**Finding a crystal with a chosen lattice parameter c among crystals of the NiAs type**

The goal is a lattice parameter c of 6.6736 Å, within 0.0800 Å, found among 10 crystals of the NiAs type. The lattice parameter c of each candidate is calculated in turn with r2SCAN+D3(BJ) in VASP.

For guidance, here is the known mean atomic mass of each candidate.

```
candidate  mean atomic mass (u)
GeC                          42
InTe                        121
BeSe                         44
AsTe                        101
CdSe                         96
GaS                          51
GaTe                         99
GaSe                         74
AuSn                        158
CdS                          72
```

We can use a trend seen before in crystals of the NiAs type: a higher mean atomic mass mostly comes with a larger lattice parameter c. It points to the next candidate. The first candidate is GaS. Its lattice parameter c comes out at 6.4309 Å. That is below the target. A crystal with a higher mean atomic mass should help, so CdS (72 u) is next, giving 6.4228 Å. CdS went the wrong way, which shows that the mean atomic mass alone does not settle it. Since the result is too low, we turn to GaSe, which has a higher mean atomic mass (74 u). It gives 6.6736 Å. This is the crystal we were looking for, so the search stops here.